Selection of a crystal with a target band gap from crystals of space group C2

The aim is to identify which of 12 crystals of space group C2 has a band gap of 2.315 eV within 0.100 eV. Candidates are calculated one after another with PBEsol in CP2K. The crystal structures used here had been relaxed beforehand with r2SCAN.

Known values of the mean atomic mass for the candidates are collected in the table below.

```
candidate    mean atomic mass (u)
Si3Ge3N8                     29.6
Na3LiNb4O12                  32.0
Hf3TaSiGe                   136.2
TaNb2Al2W3                  121.5
Si2SnO6                      30.1
LuScTa2O8                    59.2
TaNbAl2O8                    38.0
TiWO5                        44.5
WSnO5                        54.6
Co4RuMo3                     78.1
Al2B3As5                     46.1
Si3Ge2SnN8                   32.9
```

Earlier results for crystals of space group C2 show that those with a higher mean atomic mass mostly have a smaller band gap. This is used to guide the choice of candidates. A first calculation is made for Al2B3As5, yielding 0.912 eV. A lower mean atomic mass is sought in the next candidate because the last result lies below the target. This leads to Si3Ge3N8, with 29.6 u, which gives 2.945 eV. Drawing a straight line through the last two points, the target should sit near a mean atomic mass of 34.7 u. Si3Ge2SnN8 is nearest among those left, with 32.9 u, and comes out at 2.326 eV. This crystal is therefore accepted as the one looked for, and the search is concluded.